I wanted to find the share of Ge replaced by Si at which the shear modulus of LiFe3Co3Ge4 (R3m) reaches 74.7 GPa, within 0.4 GPa, using PET-OMat-S calculations in UPET. My runs are restricted to a fixed set of settings, namely 25, 50, 75 and 100 %.

The first run, at 75 %, gave 78.5 GPa. With the value too high and only one run done, I chose 100 % as a probe. It gave 82.7 GPa. From a straight line through the last two runs I expected the target near 52 %. The run at 50 %, the nearest setting, gave 75.5 GPa. That moved toward the target but fell short. Going further, to 25 %, gave 74.5 GPa. The result lies within the tolerance of the target, so no further runs are needed.